Goal: find the biaxial strain in the (001) plane at which TaIr3 (Cu3Au type) has a Fermi velocity of 6.012 ×10⁵ m/s within 0.010 ×10⁵ m/s, using vdW-DF-C09 calculations in SIESTA 5.4.2. Sampling is restricted to 0, +0.75, +1.5 and +2.25 %, with nothing in between.

A first calculation at 0 % returns 6.132 ×10⁵ m/s. Too high: that was the outcome of the first run, made at the end of the available range. With the search now confined to one side, +0.75 % is tried next and gives 6.079 ×10⁵ m/s.

A straight line through the last two runs reaches the target at about +1.70 %. The nearest available setting, +1.5 %, gives 6.006 ×10⁵ m/s. This falls within the tolerance, so the search for 6.012 ×10⁵ m/s ends with three runs.